Identifying a crystal with a given band gap among crystals that contain zinc

We search 12 crystals that contain zinc for one with a band gap of 1.882 eV within 0.080 eV, calculating band gap with WC in SIESTA for one candidate at a time. Crystal structures were relaxed beforehand with PBE.

The candidates and their known mean atomic mass:

```json
[
  {"candidate": "Zn2HgSeS2", "structure": "P3m1", "mean atomic mass (u)": 79.07},
  {"candidate": "MgZn2CdO4", "structure": "P3m1", "mean atomic mass (u)": 41.43},
  {"candidate": "ZnSnTeC", "structure": "I2_12_12_1", "mean atomic mass (u)": 80.93},
  {"candidate": "Mg6ZnO7", "structure": "R-3m", "mean atomic mass (u)": 23.09},
  {"candidate": "Mg6ZnS7", "structure": "R-3m", "mean atomic mass (u)": 31.12},
  {"candidate": "ZnAl2Se4", "structure": "spinel", "mean atomic mass (u)": 62.18},
  {"candidate": "Zr2ZnInPd", "structure": "Cmmm", "mean atomic mass (u)": 93.81},
  {"candidate": "ZnGeAsP", "structure": "R3m", "mean atomic mass (u)": 60.98},
  {"candidate": "Mg2ZnCdO4", "structure": "Cm", "mean atomic mass (u)": 36.30},
  {"candidate": "MgZn7O8", "structure": "Pm", "mean atomic mass (u)": 38.12},
  {"candidate": "Mg6ZnSe7", "structure": "R-3m", "mean atomic mass (u)": 54.57},
  {"candidate": "ZnFeNiSn", "structure": "P4mm", "mean atomic mass (u)": 74.66}
]
```

Among crystals that contain zinc, previous calculations indicate that those with a higher mean atomic mass mostly have a smaller band gap, which is used to select the next candidate.

1. Initial candidate: ZnAl2Se4, with 1.485 eV.
2. The result is too low. Next is a crystal with a lower mean atomic mass: Mg6ZnSe7, with 54.57 u. It gives 1.147 eV.
3. The value for Mg6ZnSe7 does not follow the expected dependence on mean atomic mass. The search proceeds with the remaining candidates. We need to go up, so we try MgZn7O8, whose mean atomic mass of 38.12 u is lower. The calculation gives 1.063 eV.
4. Contrary to the rule, the result for MgZn7O8 is further from the target. Mean atomic mass therefore does not fully control the result. Since the value lies below the target, Mg6ZnO7 is chosen for its lower mean atomic mass of 23.09 u. It yields 3.346 eV.
5. From a linear fit to the last two results, the target corresponds to a mean atomic mass near 32.73 u. Mg6ZnS7, at 31.12 u, is calculated next: 1.885 eV.

With this result, the crystal matching the target of 1.882 eV is found.